For Ru2B3 (P6_3/mmc) we ask which biaxial strain in the (0001) plane gives a mean nearest-neighbour distance of 2.044 Å within 0.001 Å. The answer comes from a series of PBEsol calculations carried out in CP2K 2026.2. Only -1, -0.5, 0, +0.5 and +1 % can be chosen as settings for a run.

The starting run at 0 % comes out at 2.050 Å. The current value is too high, and since stretching a crystal usually moves its atoms apart, we choose -0.5 % for the next run. It yields 2.044 Å. That is within the tolerance, and the search ends here.